Target: a band gap of 1.539 eV, within 0.080 eV, among 8 crystals of four elements. Candidates are calculated sequentially with PW91 in SIESTA. The candidates, with their known values of mean atomic mass, are as follows.

| candidate | mean atomic mass (u) |
|---|---|
| Mg3Hg2SeS4 (R3m) | 68.13 |
| Sr2ZrSnO6 (P4/mmm) | 48.12 |
| MgZrAl2O6 (P4/mmm) | 26.55 |
| TiIr2WO8 (Pm) | 62.01 |
| Nb3AlPtMo3 (R3) | 98.58 |
| Sr2TiNbSe6 (P4/mmm) | 78.98 |
| Mg2Zn2GeO5 (R3m) | 33.20 |
| Ti4MoCN4 (R3m) | 35.55 |

In earlier results for crystals of four elements, crystals whose mean atomic mass is higher mostly have a band gap that is smaller. This trend steers the search.

We begin with TiIr2WO8, which gives 0.000 eV.

The result lies below the target. We therefore move to a lower mean atomic mass and try MgZrAl2O6 (26.55 u), which gives 1.883 eV.

Linear estimate for the mean atomic mass at the target: about 33.03 u. Nearest remaining candidate: Mg2Zn2GeO5, at 33.20 u, giving 0.764 eV.

The search ends here without a match. On the basis of the results so far and the rule guiding the search, the wanted crystal should have a mean atomic mass between 26.55 u and 33.20 u, but none of the candidates not yet calculated falls in that range. The closest result was that of MgZrAl2O6, at 1.883 eV.